Runs at different values of the pressure were performed with PBEsol in SIESTA 5.4.2 in order to bring the volume per atom of Nb (bcc) to 16.4 Å³, within 0.1 Å³. Only the settings 0, 4, 8 and 16 GPa could be sampled in the runs.

The search is started at 0 GPa, which yields 17.6 Å³. It is known that pressure lowers the volume per atom. With the value so far too high, 8 GPa was therefore calculated next, giving 16.9 Å³. The straight line through the two latest values crosses the target at roughly 13.7 GPa. Accordingly, 16 GPa is chosen as the nearest available setting, and 16.3 Å³ is obtained. This is within the tolerance of the target, 16.4 Å³, and the search was ended after three runs.